# Identifying a crystal with a required minimum direct gap among crystals that contain magnesium

Which of 9 crystals that contain magnesium has a minimum direct gap of 5.38 eV within 0.20 eV? To answer this, candidates were calculated one after another using HSE06+D3(BJ) as implemented in VASP 6.6.1. The atomic positions and cell parameters used were those obtained from a previous PBEsol relaxation.

The mean atomic mass of each candidate is already known and is listed below.

| candidate | structure | mean atomic mass (u) |
|---|---|---|
| MgZn5S6 | P3m1 | 45.30 |
| Mg3SeS2 | I-4m2 | 36.00 |
| MgCdHg3Te5 | Imm2 | 137.65 |
| MgZnO2 | R-3m | 30.42 |
| MgSe | rock salt | 51.64 |
| MgSnN2 | P3m1 | 42.76 |
| Mg3ZnO4 | P4/mmm | 25.29 |
| MgF2 | rutile | 20.77 |
| MgZnO2 | P3m1 | 30.42 |

Previous results for crystals that contain magnesium show a general tendency for the minimum direct gap to be smaller when the mean atomic mass is higher, and candidates were chosen with this in mind.

We began with MgZnO2 (R-3m), obtaining a minimum direct gap of 4.05 eV. Since the result is too low, a candidate with a lower mean atomic mass was selected, namely MgF2 (20.77 u), which gives 9.33 eV. Being above the target, this result points to a higher mean atomic mass. Mg3ZnO4, with 25.29 u, was therefore calculated next and gives 5.31 eV. This is the crystal sought, identified after three runs.